This search concerns Al2Ga3InAs6 (P31m): which biaxial strain in the (0001) plane brings its mean nearest-neighbour distance to 2.486 Å, within 0.001 Å? Each run is a calculation with MACE-MPA-0 in MACE 0.3.16. The available settings are limited to -0.8, 0, +0.8 and +1.6 %, and no runs can be made at other values.

Starting at 0 %, the result is 2.495 Å.

The value obtained is too high. Physically, stretching a crystal usually moves its atoms apart. The search accordingly proceeds to -0.8 %, with a result of 2.486 Å. The result lies within the tolerance of the target value, so the search is complete after two runs.